The aim is to identify the pressure for which AlGaIn2As4 (P3m1) exhibits a volume per atom of 23.5 Å³ within 0.1 Å³. The calculations employ PBEsol as implemented in VASP 6.6.1. Runs could be performed exclusively at 0, 1.5, 3 and 6 GPa, and no intermediate settings were considered.

At 0 GPa, the first result is 25.5 Å³. The value obtained so far is too high. Since pressure lowers the volume per atom, the next run used 3 GPa, which gave 24.3 Å³. A linear estimate based on the last two runs places the target near 5.0 GPa. The closest available setting is 6 GPa, which yields 23.5 Å³. The value thus meets the target of 23.5 Å³ within the stated tolerance, and the search ends here after three runs.